## The share of Cd replaced by Zn needed for a given lattice parameter b of Cd5HgS6 (Pm)

Here I looked for the share of Cd replaced by Zn that gives Cd5HgS6 (Pm) a lattice parameter b of 4.13 Å, allowing a deviation of 0.01 Å. All runs used PBEsol in VASP 6.6.1. Since the calculations can only be done at 0, 20, 60, 80 and 100 %, the question really comes down to which of these settings gets closest.

I started at 100 %, which gives 3.84 Å. Starting at an extreme setting has a useful consequence here: the value was too low, so every remaining candidate lies on the same side. The next run used 80 % and returned 3.89 Å.

The value moved toward the target, though not far enough. Going further, to 20 %, gives 4.06 Å. This is closer, but still short of the target. So I went on to 0 %, which gives 4.13 Å. This result is within the tolerance, which ends the search.